### Setting the biaxial strain in the (0001) plane to reach a wanted mean nearest-neighbour distance for TaW4C5 (P-6m2)

We want the biaxial strain in the (0001) plane that brings the mean nearest-neighbour distance of TaW4C5 (P-6m2) to 2.227 Å, with a tolerance of 0.002 Å. To find it, we run calculations with SevenNet-l3i5 in SevenNet 0.13.0 at several settings. For this exercise, a calculation can be done at 0, +1.5, +3 and +4.5 %, but not in between or beyond these values.

Run one is at 0 % and yields 2.196 Å. The current value is too low, and stretching a crystal usually moves its atoms apart. Both together point to +3 % as the next setting. Running it gives 2.227 Å. This meets the target of 2.227 Å within the tolerance, which took two runs in all.